Which share of As replaced by P gives AlGa3SbAs3 (Cm) a density of 4.35 g/cm³, within 0.04 g/cm³? Runs with PBE in VASP settle it. Calculations are limited to the settings 0, 33.3, 66.7, 83.3 and 100 %.

The run at 33.3 % comes first and returns 4.57 g/cm³. That is too high, and one run does not show which way to go, so a second run follows at 83.3 %: 4.20 g/cm³.

A straight line through the last two results points to roughly 63 %. We take 66.7 %, the nearest setting available, and get 4.33 g/cm³. The result is close enough to 4.35 g/cm³, and the search ends here.